We want the density of K2TaBr6 (Fm-3m) to come to 4.35 g/cm³, give or take 0.01 g/cm³, by changing the biaxial strain in the (001) plane. Each run is a calculation with PET-MAD-S 1.6 in UPET. Only the following settings are available for runs: -1.5, -0.75, 0, +0.75 and +1.5 %.

The first run, at 0 %, gives 4.29 g/cm³. Because stretching a crystal usually lowers its density, a result that is too low points toward -0.75 %. Running at -0.75 %, we obtain 4.32 g/cm³.

Drawing a straight line through the last two results, we expect the target near -1.50 %. We run at -1.5 %, the closest setting available, and obtain 4.36 g/cm³. This is within the tolerance, so -1.5 % is our answer, with a value of 4.36 g/cm³ after three runs.

For reference, all runs are collected in the following table in the order they were made.

```
strain (%)  density (g/cm³)
0                      4.29
-0.75                  4.32
-1.5                   4.36
```